The aim of this numerical experiment is to find the pressure at which the minimum direct gap of Ga2AsP (P3m1) reaches 0.88 eV, within 0.01 eV, using PBE calculations in GPAW. Only the settings 0, 1.5, 3 and 4.5 GPa are admissible in the runs, which means that the search proceeds over these values alone.

Starting at 0 GPa, we obtain 0.67 eV. With the first run placed at the outermost setting and its result below the target, every remaining candidate lies on one side. The next step is 1.5 GPa, and it gives 0.79 eV. Fitting a straight line to the last two results suggests a setting of about 2.6 GPa. The run at 3 GPa, which is closest to this estimate, gives 0.88 eV. Since this falls inside the tolerance, the search ends, after three runs in total.